Here we search for the pressure at which the minimum direct gap of AlAs (zinc blende) equals 2.29 eV to within 0.03 eV, using PBEsol in Quantum ESPRESSO. The workflow supports runs at 0, 1.5, 3, 4.5 and 6 GPa and at no other settings.

To begin with, we calculate at 0 GPa and get 1.87 eV. A first run at the outermost setting gave a value that was too low. The only way to go from there is toward the other end, so we tried 1.5 GPa next and got 2.02 eV. A linear estimate based on the last two runs gives about 4.2 GPa. The closest available choice is 4.5 GPa, which yields 2.30 eV. That is within the tolerance, so the search stops here.